Among 10 crystals that contain copper, one with a basal-plane phonon-limited resistivity at 300 K of 6.2 μΩ cm within 0.3 μΩ cm is sought. PBEsol calculations in the unnamed code treat one candidate at a time.

Known Fermi velocity of the candidates, from earlier calculations:

| candidate | mean Fermi velocity (×10⁵ m/s) |
|---|---|
| GaCuAg (P3m1) | 9.78 |
| AlCuAgIr (P3m1) | 6.67 |
| Ti2Cu (I4/mmm) | 3.23 |
| InNi2Cu (P4/mmm) | 4.28 |
| InCu2Sb (P-6m2) | 10.04 |
| Cu2Rh (CdI2 type) | 3.63 |
| AlNi2Cu (P4/mmm) | 4.48 |
| Cu2Ru (CdI2 type) | 4.34 |
| Cu3Ge (I4/mmm) | 8.47 |
| CuRu3 (P4/mmm) | 3.96 |

Among crystals that contain copper, a higher Fermi velocity has mostly gone with a lower basal-plane phonon-limited resistivity at 300 K in earlier results. The choice of the next candidate relies on this, within crystals that contain copper only.

First candidate: AlNi2Cu, giving 10.8 μΩ cm.

The result exceeds the target. Next is Cu3Ge, whose Fermi velocity is higher at 8.47 ×10⁵ m/s, and it gives 6.5 μΩ cm.

This crystal is the one sought, and the search ends after two runs.